# Finding the biaxial strain in the (001) plane at which Tl2SnCl6 (Fm-3m) reaches a target band gap

We want a band gap of 3.422 eV for Tl2SnCl6 (Fm-3m), within 0.002 eV. The setting to change is the biaxial strain in the (001) plane. All runs are HSE06@PBE calculations in GPAW 26.7.0. The structures used here come from an earlier relaxation with PBEsol. We can only run the calculation at -1.5, -0.75, 0, +0.75 and +1.5 %. No other settings are available.

We start at 0 %. The result is 3.408 eV. The value is too low. We do not yet know the direction, so a second run is made at +1.5 %. The result is 3.427 eV. The target lies between the results at 0 % and +1.5 %. So we try +0.75 %, which lies between them. It gives 3.416 eV. No setting meets the target. The target of 3.422 eV lies between the results for +0.75 % and +1.5 %, which are neighbours. Neither result is within the tolerance. The closest is +1.5 %, with 3.427 eV. A straight line between the two results reaches 3.422 eV at about +1.16 %.